Adjusting the biaxial strain in the (0001) plane to set the density of ZnS (P3m1)

Let us ask at what biaxial strain in the (0001) plane the density of ZnS (P3m1) equals 4.082 g/cm³, allowing a tolerance of 0.010 g/cm³. The answer comes from calculations with PBE, made in VASP. We are restricted to the settings -3.6, -2.4, -1.2 and 0 %, since these are the only ones for which calculations can be run.

At 0 %, the starting point, the result is 4.007 g/cm³. It helps here to recall that stretching a crystal usually lowers its density. The value obtained so far is too low, so the next run uses -1.2 %, on the side this indicates, and yields 4.076 g/cm³. This lies within the tolerance of the target, so the search ends after two runs.